The search concerns NbPb2SbO6 (Amm2): which biaxial strain in the (001) plane gives a band gap of 1.81 eV, within 0.01 eV? It is carried out with PBEsol in VASP. The available settings are limited to 0, +0.8, +1.6 and +2.4 %.

The search begins at +1.6 %, which gives 1.76 eV. Too low. Since one run does not show which way to go, +2.4 % is tried next and gives 1.74 eV. A straight line through the two latest results meets the target at about -0.40 %. The setting 0 % is taken as nearest and gives 1.85 eV. A linear estimate from the last two runs puts the target near +0.87 %. The closest setting available is +0.8 %, which gives 1.81 eV. The target is met at +0.8 %, with 1.81 eV, after four runs.